Which biaxial strain in the (0001) plane gives BP (wurtzite) the band gap we want?

At which biaxial strain in the (0001) plane does the band gap of BP (wurtzite) reach 1.192 eV, to within 0.010 eV? Calculations with SCAN in VASP 6.6.1 can answer that. The search is confined to -1, -0.5, 0, +0.5 and +1 %, as these are the only settings at which runs can be made.

A first calculation is made at 0 %. It returns 1.229 eV. The value is above the target. With a single point the direction is unclear, so the next run is at +0.5 %, giving 1.291 eV. A straight line through the last two runs reaches the target at about -0.30 %. The nearest available setting is -0.5 %, which gives 1.165 eV. Neither -0.5 % nor 0 % lands within the tolerance, although these neighbouring settings give results on either side of 1.192 eV. The nearer one is -0.5 %, with 1.165 eV. Interpolating in a straight line, the target would be reached at about -0.29 %.